# A survey of crystals of four elements in search of a wanted minimum direct gap

Suppose we need a crystal with a minimum direct gap of 2.672 eV, within 0.200 eV, from a set of 14 crystals of four elements. Calculations with optB88-vdW in SIESTA 5.4.2 are done for one candidate after another.

For each candidate the formation energy is already known from earlier calculations. These values are collected below.

```
candidate   structure  formation energy (eV/atom)
CaCdBiF        P4/nmm                       -1.80
Ba2TiPbO6        P4mm                       -2.77
Sr2HfSnO6        I4/m                       -3.16
LaLuAl2O6         R32                       -3.63
YScAl2O6        P-3m1                       -3.59
LuScI2O2         P4mm                       -3.03
GaBAsP            R3m                       -0.14
Rb2TaNbO6      P4/mmm                       -2.99
Ga2In2Se3S       P3m1                       -0.60
LaTaN2O          Fmmm                       -2.38
Y2SnPbO6          R32                       -2.56
LuScBr2O2        P4mm                       -3.21
LuAlGa2Se6         R3                       -0.90
ScBiTeSe2         R3m                       -1.05
```

For crystals of four elements, a higher formation energy mostly goes with a smaller minimum direct gap, as earlier results show. We use this to choose among the candidates.

A first calculation for Ga2In2Se3S yields a minimum direct gap of 0.311 eV. Since the result is too low, we move to LaTaN2O, whose formation energy of -2.38 eV/atom is lower. Its result is 0.787 eV. That falls short, so a crystal with a lower formation energy is next. For LaLuAl2O6, with a formation energy of -3.63 eV/atom, we find 4.784 eV. The last two results, taken along a straight line, point to a formation energy of about -2.97 eV/atom. Among those left, Rb2TaNbO6 with -2.99 eV/atom is nearest, and it gives 1.780 eV. Joining the two most recent results by a straight line, the target should lie at a formation energy of roughly -3.18 eV/atom. We therefore try Sr2HfSnO6 (-3.16 eV/atom) and obtain 3.699 eV. The result is too high. Following the rule of thumb, we pick LuScI2O2, which has a higher formation energy of -3.03 eV/atom, and obtain 2.637 eV. This is the crystal we wanted, and the search ended after six runs.